Finding a crystal with a chosen ionisation energy among films with (010) faces that contain nitrogen

This section describes a search over 14 films with (010) faces that contain nitrogen. The target is an ionisation energy of 4.9 eV, with a tolerance of 0.1 eV, and each ionisation energy is computed with r2SCAN in VASP, one candidate at a time.

We start from results that are already available. Earlier calculations give the following values of band gap for the candidates.

| candidate | crystal structure | film | band gap (eV) |
|---|---|---|---|
| BaCSNCl(010) | P2_1/m | 9.3 Å | 4.510 |
| In5AsP3N(010) | Imm2 | 8.2 Å | 0.578 |
| AlGaIn4N6(010) | Cm | 5.1 Å | 0.549 |
| ScInN2(010) | Pmmn | 4.6 Å | 1.590 |
| Sc4InN5(010) | Immm | 4.5 Å | 1.451 |
| YSc5N6(010) | Cmmm | 20.4 Å | 0.351 |
| AlGa4InN6(010) | Cm | 4.9 Å | 1.581 |
| Al3SbPN(010) | Cm | 5.4 Å | 0.651 |
| MgSiN2(010) | Pna2_1 | 16.2 Å | 3.592 |
| Sc3In2N5(010) | Immm | 4.5 Å | 1.813 |
| Si2N2O(010) | Cmc2_1 | 8.3 Å | 3.560 |
| Al3AsPN(010) | Imm2 | 3.7 Å | 1.619 |
| AlB2N3(010) | Cc | 8.0 Å | 2.972 |
| AlGa3P2N2(010) | Cm | 7.0 Å | 2.009 |

To choose among the candidates, we relied on a trend seen in earlier results for films with (010) faces that contain nitrogen: a larger band gap mostly comes with a higher ionisation energy.

The search begins with AlGa3P2N2(010). Its ionisation energy is 5.6 eV.

Since the value is too high, the next choice is Al3SbPN(010), with a smaller band gap of 0.651 eV. Its result is 5.2 eV.

The result is above the target. We therefore pick YSc5N6(010), whose band gap is smaller at 0.351 eV, and obtain 4.0 eV.

A straight-line estimate through the latest two results gives a band gap of about 0.576 eV. Of the candidates not yet calculated, In5AsP3N(010) lies nearest, at 0.578 eV, and yields 5.1 eV.

Too high, so we move to a smaller band gap. The candidate AlGaIn4N6(010) has 0.549 eV and gives 4.9 eV.

This crystal is the one the search was after. Finding it took five runs in total.